### Which share of Pb replaced by Al gives Pb (fcc) the wanted volume per atom

PBEsol calculations in VASP are used to find the share of Pb replaced by Al that gives Pb (fcc) a volume per atom of 22.7 Å³. A result within 0.7 Å³ counts as a match. The settings that can be computed are 0, 25, 50, 75 and 100 %.

The search starts at 100 %. The result there is 16.2 Å³. The search began at the end of the range. That first value was too low. So the remaining settings all lie on one side. Next comes 50 %, which gives 24.1 Å³. The target is bracketed by 50 % and 100 %. A run at 75 %, inside that range, gives 20.7 Å³. The target of 22.7 Å³ is bracketed by 50 % and 75 %. These are adjacent settings. Neither result lies within the tolerance. 50 % gives the closest value, 24.1 Å³. On a straight line between the two, the target is reached at about 60 %.

Runs, in the order performed:

```
share replaced (%),volume per atom (Å³)
100,16.2
50,24.1
75,20.7
```